To find the strain along [010] under uniaxial stress that gives AlIn2Se3 (P1) a band gap of 1.89 eV within 0.02 eV, I ran GLLB-SC calculations in GPAW 26.7.0. These values rest on structures relaxed with HSE06+D3. We can only run the calculations at 0, +1.2, +2.4 and +3.6 %.

Run one, at 0 %: 2.00 eV. With the first run at the limit of the range giving a value that was too high, every remaining setting lies on one side of it. Next in line was +2.4 %, which gave 1.75 eV. A straight line through the last two runs reaches the target at about +1.1 %. The nearest available setting is +1.2 %, which gives 1.88 eV. That is close enough to 1.89 eV, so no further runs are needed.